### Finding a crystal with a given linear thermal expansion coefficient at 300 K among crystals of space group P6/mmm

The task is to find, among 11 crystals of space group P6/mmm, one whose linear thermal expansion coefficient at 300 K equals 11.0 ×10⁻⁶/K within 0.6 ×10⁻⁶/K. Calculations with PBEsol in VASP are done one candidate at a time. We begin with known results. Earlier calculations provide the bulk modulus of each candidate, as listed below.

| candidate | bulk modulus (GPa) |
|---|---|
| Ti | 120 |
| Hf3TiB8 | 264 |
| YRu3B2 | 242 |
| SrPd5 | 130 |
| TaAl2 | 146 |
| LuCo3B2 | 235 |
| CaZn5 | 73 |
| VB2 | 299 |
| NaHg2 | 33 |
| HfB2 | 266 |
| BaPd5 | 123 |

We draw on earlier results for crystals of space group P6/mmm. In these, a higher bulk modulus usually comes with a smaller linear thermal expansion coefficient at 300 K. The search is guided accordingly. The search starts with YRu3B2, which gives 7.6 ×10⁻⁶/K. Too low. We move to a lower bulk modulus and select LuCo3B2, with 235 GPa. There the value is 7.4 ×10⁻⁶/K. The rule of thumb fails for LuCo3B2. Its result lies further from the target. So the bulk modulus is only a partial guide, and the search continues. Since the result falls short, TaAl2 is chosen for its lower bulk modulus of 146 GPa. Result: 9.5 ×10⁻⁶/K. A straight line through the last two results puts the target at a bulk modulus of about 82 GPa. Of the remaining candidates, CaZn5 comes nearest, at 73 GPa. It gives 20.6 ×10⁻⁶/K. On a linear estimate, the target corresponds to a bulk modulus of about 136 GPa. The nearest remaining candidate is SrPd5, with a bulk modulus of 130 GPa. It yields 10.9 ×10⁻⁶/K. This is the crystal we were looking for.